The question is which of the 12 point defects in crystals that contain zirconium reaches a maximum gap near the Fermi level of 0.52 eV within 0.10 eV. Each candidate gets its own calculation with PBEsol in GPAW 26.7.0.

Earlier calculations give the distance to the site's neighbours for each candidate. They are listed below.

```
candidate,crystal structure,defect,mean distance to neighbours (Å)
ZrHfTiGeO8,Pm,12.5% N,2.0680
ZrSe2,Pca2_1,"Y-doped, cell of 24 atoms",2.8460
Zr3HfS8,Pm,"Ta-doped, cell of 24 atoms",2.5255
ZrHfO4,P2_1/m,6.25% F,2.2147
Zr2HfGeO8,I-4,"N-doped, cell of 24 atoms",2.1440
ZrHf2S6,–,"P-doped, sheet, cell of 27 atoms",2.5498
Ba2ZrHfO6,P4/mmm,"Ni-doped, cell of 40 atoms",1.9660
ZrHfN2Cl2,–,"In-doped, sheet, cell of 24 atoms",2.3077
Ba2ZrSnO6,P4/mmm,"P-doped, cell of 40 atoms",2.3798
Zr3HfO8,Pmm2,"Nb-doped, cell of 24 atoms",2.0002
ZrPtGe,half-Heusler,"Ti-doped, cell of 24 atoms",2.5809
ZrHfGe2O8,I-4m2,"In-doped, cell of 36 atoms",1.9645
```

In point defects in crystals that contain zirconium, distance to the site's neighbours and maximum gap near the Fermi level mostly move in opposite directions, according to earlier results. So a larger distance to the site's neighbours points to a smaller maximum gap near the Fermi level. This guides the choice. The first calculation, for ZrHfTiGeO8 with 12.5% N, gives 0.80 eV. That is too high. The next candidate has a larger distance to the site's neighbours. It is N-doped Zr2HfGeO8, at 2.1440 Å, and it gives 2.68 eV. Against the rule of thumb, N-doped Zr2HfGeO8 moved the result further from the target. The distance to the site's neighbours alone does not settle it. The search continues. Since the result is above the target, I chose a crystal with a larger distance to the site's neighbours, namely Ti-doped ZrPtGe (2.5809 Å), which gave 1.21 eV. A linear estimate from the last two results gives a distance to the site's neighbours of about 2.7860 Å. The nearest remaining candidate is Y-doped ZrSe2, with 2.8460 Å. Its result is 0.56 eV. This is the crystal sought. The search took four runs.